## Tuning the lattice parameter a of MoSi (P2_13) by share of Si replaced by Bi

The aim here is to find the share of Si replaced by Bi at which the lattice parameter a of MoSi (P2_13) reaches 4.898 Å, within 0.009 Å. The calculations use r2SCAN in VASP. Calculations were possible only at 0, 6.25, 12.5 and 25 %.

Starting with 25 %, we get 5.043 Å.

Because the starting setting was already at the edge of the range, a result that is too high leaves the search with only one direction to move in. Trying 6.25 % next gives 4.904 Å. The result is within the tolerance, so the search is complete after two runs in total.